The question was which of 14 crystals of space group Pm-3 would reach a Debye temperature of 446.9 K, to within 10.0 K. To answer it, the Debye temperature was calculated for one candidate after another with PBEsol, using VASP.

Earlier calculations had given the mean nearest-neighbour distance for each candidate, as shown in the following table.

| candidate | mean nearest-neighbour distance (Å) |
|---|---|
| Cr6InSi | 2.202 |
| Ta6SiGe | 2.605 |
| IrMo7 | 2.557 |
| Nb6IrSn | 2.608 |
| Nb6CoRh | 2.591 |
| AlPtMo6 | 2.510 |
| Mo6SiGe | 2.503 |
| Ta7Ir | 2.645 |
| Nb6SnSb | 2.680 |
| IrW7 | 2.575 |
| Cr6CdGe | 2.223 |
| Nb6AlIr | 2.607 |
| Nb6SiPb | 2.587 |
| V6CoRh | 2.368 |

The choice was guided by earlier results for crystals of space group Pm-3, in which a larger mean nearest-neighbour distance was mostly found together with a lower Debye temperature.

The first candidate was Nb6SiPb, with a calculated Debye temperature of 365.2 K. This was too low, so a crystal with a smaller mean nearest-neighbour distance was chosen next: Mo6SiGe, whose mean nearest-neighbour distance was 2.503 Å. It gave 506.4 K. A linear estimate based on the last two results gave a mean nearest-neighbour distance of about 2.538 Å. The closest remaining candidate, IrMo7 at 2.557 Å, gave 441.7 K. This was the crystal that was being looked for, so the search ended.